### The biaxial strain in the (0001) plane that gives MgScGaO4 (R3m) a chosen band gap

For MgScGaO4 (R3m), the band gap depends on biaxial strain in the (0001) plane. The aim is a value of 5.407 eV, within 0.010 eV. The calculations are done with mBJ in VASP. The structures came from an earlier relaxation. That relaxation used PBEsol. The settings at which a calculation may be performed are restricted to -1.6, -0.8, 0, +0.8 and +1.6 %.

The search begins at +0.8 %. There the value is 5.277 eV. This is too low. One run does not show which way to go. So the second run is at +1.6 %. It gives 5.204 eV. A linear estimate puts the target near -0.62 %. The nearest setting available is -0.8 %. There the result is 5.413 eV. This result is within the tolerance. In total the search used three runs.